Here the task is to tune the share of Cs replaced by Rb until the lattice parameter a of Cs4Au7Sn2 (R-3m) is 6.800 Å, within 0.003 Å. The runs are done with PBEsol in VASP 6.6.1. Keep in mind that runs exist for 0, 25, 50, 75 and 100 % only.

At 25 %, the first calculation gives 6.850 Å. The value lies above the target, and one run alone does not show the direction. So we also calculate at 50 % and get 6.829 Å.

Fitting a straight line through the last two runs gives about 85 % for the target. The next run is therefore at 75 %, the nearest available setting, and gives 6.827 Å. The last step went the right way but not far enough, so we go on to 100 %. It gives 6.801 Å. That is close enough to the target of 6.800 Å, and we stop after four runs.